I looked for a crystal among 8 crystals that contain oxygen with a band gap of 1.27 eV, within 0.10 eV, calculating the band gap for one candidate at a time with PBEsol+D3(BJ) in GPAW 26.7.0. The crystal structures had been relaxed with PBE before these calculations. I used the already known mean atomic masses of the candidates, collected in the following table.

```
candidate,mean atomic mass (u)
AlGaO3 (R3c),28.9
InSbS2O2 (Cmmm),55.4
LiLaSn2O6 (Fm-3m),47.9
CaCO3 (Pnma),20.0
GaIn3O6 (R3),51.0
Mg2Al2O5 (P-1),20.3
In3Cu5O4 (C2/m),60.5
CdSO4 (Pmn2_1),34.7
```

Among crystals that contain oxygen, a higher mean atomic mass has mostly gone with a smaller band gap in earlier results, and I chose candidates accordingly. The first candidate is CaCO3, whose band gap comes out as 4.69 eV. Since the result exceeds the target, the next candidate has a higher mean atomic mass. I took GaIn3O6 (51.0 u) and obtained 1.12 eV. A straight line through the last two results puts the target at a mean atomic mass of about 49.7 u. Of the remaining candidates, LiLaSn2O6 comes nearest (47.9 u), and it gives 1.33 eV. For LiLaSn2O6, I obtain 1.33 eV, which satisfies the target after three runs.